Which of 10 films with (11-20) faces has an electron affinity of 3.854 eV within 0.050 eV? Candidates are calculated one at a time with vdW-DF-C09 in SIESTA. Before these calculations, all structures had been relaxed with PBEsol.

Known band gaps of the candidates, from earlier calculations, are as follows.

```
candidate         crystal structure   film  band gap (eV)
ScAlN2(11-20)                  P3m1  5.0 Å          1.778
CdPbSeS(11-20)                  R3m  4.1 Å          1.878
MgGeN2(11-20)                  P3m1  6.4 Å          1.108
Mg3ZnO4(11-20)                 R-3m  4.5 Å          0.648
GaInSbN(11-20)                 P3m1  7.8 Å          0.204
Ga2PN(11-20)                   P3m1  3.5 Å          2.215
MgPbSeC(11-20)                  R3m  3.9 Å          0.626
MgZn4Se4S(11-20)                R3m  8.0 Å          2.421
InBAsP(11-20)                  P3m1  3.7 Å          1.077
ZnSiBiAs(11-20)                 R3m  4.2 Å          0.780
```

The choice of candidate follows a trend seen in earlier results for films with (11-20) faces. There, a larger band gap mostly comes with a smaller electron affinity.

1. First run: ScAlN2(11-20), giving 2.461 eV.
2. The last value is too low. Moving to a smaller band gap, the next candidate is GaInSbN(11-20), with 0.204 eV. It gives 4.286 eV.
3. By a linear estimate from the last two results, the target lies at a band gap near 0.577 eV. MgPbSeC(11-20), at 0.626 eV, is the closest remaining candidate and gives 4.424 eV.
4. Against the rule of thumb, MgPbSeC(11-20) moved the result away from the target. The band gap does not determine the outcome alone. The search goes on. Since the value exceeds the target, InBAsP(11-20) is chosen next for its larger band gap of 1.077 eV. Result: 4.292 eV.
5. To bring the value down, a crystal with a larger band gap is taken: MgGeN2(11-20), at 1.108 eV. Its result is 3.825 eV.

The target of 3.854 eV is met by this crystal, and the search stops here.